### Data on InP (zinc blende): strain along [111] under uniaxial stress and the resulting minimum optical phonon frequency

The aim is to find the strain along [111] under uniaxial stress at which the minimum optical phonon frequency of InP (zinc blende) reaches 293 cm⁻¹, to within 1 cm⁻¹. The minimum optical phonon frequency is calculated with PBEsol in ABINIT. Calculations are available only at the following settings: -2, -1, +1 and +2 %.

The first run, at +2 %, gives 289 cm⁻¹.

The search proceeds to +1 % and obtains 293 cm⁻¹. This follows from the first run, made at the edge of the range, having returned too low a value, which left only one side to explore. This value is acceptable, being within the tolerance, and the search concludes with two runs in all.